Locating the pressure at which CuAuPd2Sn2 (P-3m1) attains a required lattice parameter a

Using the unnamed code with r2SCAN, we determined which pressure brings the lattice parameter a of CuAuPd2Sn2 (P-3m1) to 4.550 Å, allowing a deviation of 0.005 Å. Runs are available at 0, 2.5, 5, 7.5 and 10 GPa and at no other settings.

At 0 GPa, the calculated value is 4.630 Å. Given that pressure usually shortens the lattice parameters, and that the value found so far is too high, the search continues at 5 GPa. The result there is 4.575 Å. A linear estimate based on the last two points places the target near 7.3 GPa. We therefore ran at 7.5 GPa, the closest setting available, and obtained 4.551 Å. This lies within the tolerance, and the search ends here.